Problem: which of 15 crystals that contain manganese has a maximum zone-centre phonon frequency without LO shift of 533.38 cm⁻¹, within 20.00 cm⁻¹? We calculate the maximum zone-centre phonon frequency without LO shift one candidate at a time, with PET-OMat-S in UPET.

Before starting, we collect the volume per atom of each candidate. These results come from earlier calculations and appear in the table below.

| candidate | structure | volume per atom (Å³) |
|---|---|---|
| MnCoB2 | Amm2 | 8.01 |
| MnNi2Hg | Heusler | 13.98 |
| MnZnF6 | Fm-3m | 14.51 |
| TaMnSi4 | C2/m | 13.26 |
| TaMnB2 | Amm2 | 10.04 |
| MnFeBi2O6 | R3 | 12.87 |
| Mn4SiGe3 | R3 | 13.17 |
| Mn6GePb | P4/mmm | 13.18 |
| MnCo3 | R-3m | 11.43 |
| MgMn2Se3 | Cmcm | 20.54 |
| MnCoNi3Pd3 | P4mm | 12.94 |
| MnGa4FeO8 | F-43m | 11.20 |
| MnNiPdPt | Pmmm | 13.88 |
| Mn2CdHgS4 | P3m1 | 24.38 |
| MnTe2 | Fd-3m | 27.24 |

Among crystals that contain manganese, a larger volume per atom mostly goes with a lower maximum zone-centre phonon frequency without LO shift. This is known from earlier results. It helps us choose the next candidate.

First we take TaMnSi4. Its maximum zone-centre phonon frequency without LO shift is 428.48 cm⁻¹. This is too low. So we choose a crystal with a smaller volume per atom: TaMnB2, with 10.04 Å³. It gives 765.47 cm⁻¹. The linear estimate gives a volume per atom of 12.26 Å³. The best match left is MnFeBi2O6, at 12.87 Å³. The calculation gives 545.07 cm⁻¹. The tolerance is met. We have found the crystal after three runs.